**Target minimum direct gap for Pb4TeSe2S (C2/m): search over biaxial strain in the (001) plane**

The search looks for the biaxial strain in the (001) plane that brings the minimum direct gap of Pb4TeSe2S (C2/m) to 0.75 eV within 0.01 eV, using r2SCAN calculations in VASP 6.6.1. Calculations can be run at -1.5, -0.75, 0, +0.75 and +1.5 % and at no other settings.

Starting at 0 %, the result is 0.79 eV. To find the direction from a result that is too high, a second run is made at +1.5 %, giving 0.83 eV. A straight line through the last two runs reaches the target at about -1.50 %. The nearest available setting, -1.5 %, gives 0.70 eV. Since the results at -1.5 % and 0 % bracket the target, -0.75 % is tried next and gives 0.75 eV. The tolerance is met, which completes the search after four runs.